## Finding a wanted mean nearest-neighbour distance among crystals of space group P4/mmm that contain oxygen

The task is to find, among 12 crystals of space group P4/mmm that contain oxygen, one with a mean nearest-neighbour distance of 2.127 Å, to within 0.007 Å. Each candidate needs its own MACE-MPA-0 calculation in MACE 0.3.16. The table below lists the mean atomic mass of every candidate, which is already known.

| candidate | mean atomic mass (u) |
|---|---|
| NbSb2O3 | 64.07 |
| Sr3Ti2RuO9 | 40.24 |
| Ca2HfSnO6 | 47.34 |
| LiYHf2O6 | 54.88 |
| Sr2HfSnO6 | 56.84 |
| Mg2ScNbO6 | 28.25 |
| GaCuO2 | 41.32 |
| Ca3Ti2SnO9 | 31.91 |
| Mg2HfSnO6 | 44.18 |
| Ti2SiPbO6 | 42.70 |
| BaSr2Nb3O9 | 49.02 |
| Sr2MnCoO5 | 41.01 |

We pick candidates with a simple rule that holds for crystals of space group P4/mmm that contain oxygen: a higher mean atomic mass usually comes with a larger mean nearest-neighbour distance.

The search begins with Ca2HfSnO6. The calculation yields a mean nearest-neighbour distance of 2.203 Å.

The value is too high. Next is Ca3Ti2SnO9, whose mean atomic mass of 31.91 u is lower, and the result is 2.106 Å.

The result lies below the target. You move to a higher mean atomic mass and pick Sr3Ti2RuO9 (40.24 u), which yields 2.130 Å.

That matches the target of 2.127 Å, and the search ends after three runs.